The aim here is to find the share of Ti replaced by Sc at which TiN (rock salt) has a mean nearest-neighbour distance of 2.2318 Å, within 0.0070 Å. The calculations use PET-OMAD-S in UPET. Runs exist for 0, 25, 50, 75 and 100 % and for no other settings.

The search begins at 75 %, with a result of 2.1947 Å.
That is too low, and one run doesn't show which way to go, so a second run follows at 100 %. It gives 2.2331 Å.
That is within the tolerance, so the search stops here.